Starting from 11 crystals that contain potassium, candidates were calculated one by one with PBEsol in VASP to find one with a longitudinal speed of sound of 5.934 km/s, within 0.200 km/s. Known values of mean atomic mass for the candidates are listed below.

| candidate | mean atomic mass (u) |
|---|---|
| KNbS2 (P6_3/mmc) | 49 |
| KNbO3 (cubic perovskite) | 36 |
| K2IClO6 (Pm) | 34 |
| K2IF (P4/mmm) | 56 |
| CsKGeF6 (P3m1) | 40 |
| KLaO2 (R-3m) | 53 |
| K4I3Br (Pm-3m) | 77 |
| K2AuP (Cmcm) | 77 |
| KMnBi (P4/nmm) | 101 |
| Rb2KNbO8 (I-42m) | 36 |
| KLiTa2O6 (Fm-3m) | 50 |

Candidates were chosen using a trend seen in earlier results for crystals that contain potassium, where a higher mean atomic mass mostly came with a lower longitudinal speed of sound.

First, KLaO2 was calculated, giving 5.055 km/s. Since the value was too low, KNbS2 was calculated next, as its mean atomic mass of 49 u was lower. The result was 5.903 km/s. With this, the crystal matching 5.934 km/s had been found, after two runs.